Searching films that contain lanthanum for a target density of states near the Fermi level

We search 13 films that contain lanthanum for one with a density of states near the Fermi level of 1.467 states/eV per atom within 0.050 states/eV per atom, calculating the density of states near the Fermi level with PBE in the unnamed code for one candidate at a time. For each candidate, the mean nearest-neighbour distance is known from earlier calculations and appears in the table below.

| candidate | crystal structure | film | mean nearest-neighbour distance (Å) |
|---|---|---|---|
| LaSiGe(100) | I-4m2 | 8.6 Å | 2.67 |
| LaNiSi(100) | I4_1md | 8.4 Å | 2.54 |
| La2ScTaTe2(100) | – | 9 Å, Ta at the surface | 2.92 |
| Sr2La3C10(110) | – | 14 Å, Sr at the surface | 1.74 |
| La6MgIn(010) | Cm | 9.4 Å | 3.38 |
| LaY(11-20) | R3m | 5.5 Å | 3.48 |
| La3In(111) | Cu3Au type | 8.8 Å | 3.44 |
| CaLaCu4Ge4(010) | C2/m | 6.3 Å | 2.57 |
| LaMg(110) | CsCl type | 14.0 Å | 3.39 |
| La2Sn(10-10) | P6_3/mmc | 14.7 Å | 3.23 |
| NaLaNi2O4(010) | Amm2 | 3.6 Å | 1.97 |
| LaPd3(111) | Cu3Au type | 4.9 Å | 2.85 |
| La3Ce2C10(110) | – | 14 Å, Ce at the surface | 1.75 |

For films that contain lanthanum, earlier results link a larger mean nearest-neighbour distance to a higher density of states near the Fermi level in most cases, which directs the search.

A first calculation for LaNiSi(100) gives 0.848 states/eV per atom. The value falls short of the target, and we choose La2Sn(10-10), whose mean nearest-neighbour distance is larger at 3.23 Å. It gives 1.448 states/eV per atom. This crystal therefore matches the target of 1.467 states/eV per atom, and the search stops after two runs.